We calculate the gap between filled and empty levels of 13 point defects in crystals that contain germanium one after the other with HISS in the unnamed code, until a value lies within 0.20 eV of 1.34 eV.

For each candidate, the distance to the site's neighbours is known from earlier calculations:

| candidate | crystal structure | defect | mean distance to neighbours (Å) |
|---|---|---|---|
| Ag2HgGeTe3S | Cm | Se-doped, cell of 32 atoms | 2.5401 |
| ZnGeAs2 | I-42d | Si-doped, cell of 40 atoms | 2.3595 |
| Mg2GeO4 | spinel | Cd-doped, cell of 56 atoms | 2.2119 |
| ZnGeSb2 | I-42d | Cd-doped, cell of 32 atoms | 2.7511 |
| SiGe9 | I-4 | Sn-doped, cell of 40 atoms | 2.5744 |
| CdAg2GeTe4 | I-42m | Sn-doped, cell of 32 atoms | 2.7452 |
| CaGe2O5 | P-1 | 10% Se | 2.3708 |
| ZnGeO3 | Pnma | S-doped, cell of 40 atoms | 2.2220 |
| Cu2HgGeS4 | Pmn2_1 | Cd-doped, cell of 32 atoms | 2.5373 |
| MgGeO3 | R-3 | 16.7% S | 2.5045 |
| La2MgGeO6 | R-3 | Bi-doped, cell of 70 atoms | 2.1246 |
| CaTiGeO5 | C2/c | P-doped, cell of 32 atoms | 2.1544 |
| GeO2 | Pbcn | Cu-doped, cell of 24 atoms | 1.8927 |

Earlier results for point defects in crystals that contain germanium show that those with a larger distance to the site's neighbours mostly have a smaller gap between filled and empty levels. This guides the choice of candidates.

First, S-doped ZnGeO3 is calculated. Its gap between filled and empty levels is 4.41 eV.

Since the value is above the target, the next candidate has a larger distance to the site's neighbours: Sn-doped CdAg2GeTe4 at 2.7452 Å, giving 0.92 eV.

That is too low, so a crystal with a smaller distance to the site's neighbours comes next: Sn-doped SiGe9, with a distance to the site's neighbours of 2.5744 Å. It gives 1.14 eV.

This crystal fits the requirement within the tolerance, which completes the search after three runs.